The task is to find the share of Ga replaced by In giving Ga2C3N6 (R-3c) a mean nearest-neighbour distance of 1.406 Å, to within 0.002 Å. Runs are done with PBEsol in Quantum ESPRESSO. At present, runs can be done only at 0, 25, 50, 75 and 100 %.

We start at 25 % and obtain 1.382 Å. This falls short of the target. To learn the direction, we run at 50 % and get 1.390 Å. A straight line through the last two runs reaches the target at about 100 %. The nearest available setting, 100 %, gives 1.406 Å. This is within tolerance of the target, so the search ends.